# Which of the crystals that contain gallium has the wanted effective hole mass

Our goal is a crystal with an effective hole mass of 0.65 mₑ, allowing 0.04 mₑ either way. There are 16 crystals that contain gallium to choose from, and each calculation, done with AM05 in VASP 6.6.1, covers one of them.

Here is the band gap of each candidate, taken from earlier calculations.

<table>
<tr><th>candidate</th><th>structure</th><th>band gap (eV)</th></tr>
<tr><td>Ga3In2P5</td><td>R3m</td><td>0.846</td></tr>
<tr><td>NbGaPb2O6</td><td>Amm2</td><td>2.143</td></tr>
<tr><td>AlGaIn2Se4</td><td>Pm</td><td>1.070</td></tr>
<tr><td>AlGaInAs3</td><td>C222_1</td><td>0.546</td></tr>
<tr><td>GaAl3N4</td><td>P-43m</td><td>3.331</td></tr>
<tr><td>ZnGa2S4</td><td>I-4</td><td>2.424</td></tr>
<tr><td>Ga2CuPS2</td><td>I-4m2</td><td>0.495</td></tr>
<tr><td>MgAlGaSe4</td><td>I-4</td><td>2.311</td></tr>
<tr><td>Al4GaBN6</td><td>P3m1</td><td>3.589</td></tr>
<tr><td>Cs2GaBSe6</td><td>P2_1</td><td>1.738</td></tr>
<tr><td>Al3GaOs2</td><td>C2</td><td>0.450</td></tr>
<tr><td>ScAl2GaN4</td><td>P4/mmm</td><td>0.672</td></tr>
<tr><td>AlGaAu2S4</td><td>I-4</td><td>0.379</td></tr>
<tr><td>Y2AlGa3N6</td><td>Cm</td><td>1.730</td></tr>
<tr><td>GaP</td><td>zinc blende</td><td>1.541</td></tr>
<tr><td>Y2Ga3N5</td><td>R-3m</td><td>1.232</td></tr>
</table>

To choose the next candidate, we use a trend from earlier results for crystals that contain gallium: where the band gap is larger, the effective hole mass is mostly larger too.

As a first try we take ScAl2GaN4. The calculated effective hole mass is 0.30 mₑ. This is too low, so a crystal with a larger band gap is chosen next: GaP, with a band gap of 1.541 eV. It gives 0.21 mₑ. Contrary to what we expected, GaP is further from the target. Clearly, more than the band gap matters. Since the result is too low, ZnGa2S4 comes next. Its band gap of 2.424 eV is larger. The calculation gives 0.46 mₑ. Using a linear estimate through the last two points, we aim for a band gap of about 3.095 eV. That leads us to GaAl3N4, with 3.331 eV, and the result is 0.63 mₑ. The result is close enough, so the search can stop here with this crystal.